### Matching a required density within a set of crystals that contain tellurium

Let us find, among 12 crystals that contain tellurium, one whose density is 6.38 g/cm³ within 0.20 g/cm³. We calculate the candidates one by one with MACE-MPA-0 in MACE.

To guide the choice, we use the mean atomic mass, which is known for all candidates:

\begin{tabular}{lrr}
\hline
candidate & structure & mean atomic mass (u) \\
\hline
Pb2Sb2Te3S2 & Cm & 122.8 \\
MnCdTe2 & P-3m1 & 105.6 \\
RbKPd3Te4 & Fdd2 & 106.0 \\
Ca2Hg2TeC & P-6 & 103.5 \\
CdPb5Te6 & C2/m & 159.5 \\
ZnPb3Te4 & R-3m & 149.7 \\
MnFeTe2 & P-3m1 & 91.5 \\
LaCrTeO6 & P-31c & 46.1 \\
Mg2TeS & R3m & 52.1 \\
MgZn2TeS2 & Imm2 & 57.8 \\
Ba2Zr2Te3Se3 & P-6m2 & 107.7 \\
CdHgTeSe & P3m1 & 129.9 \\
\hline
\end{tabular}

To choose the next candidate, we use a trend from earlier results for crystals that contain tellurium: where the mean atomic mass is higher, the density is mostly higher too.

We start with Mg2TeS, which gives 3.01 g/cm³. Since the result is too low, CdHgTeSe comes next. Its mean atomic mass of 129.9 u is higher. The calculation gives 6.41 g/cm³. The calculation for CdHgTeSe gives 6.41 g/cm³, which meets the target of 6.38 g/cm³. In all, the search needed two runs.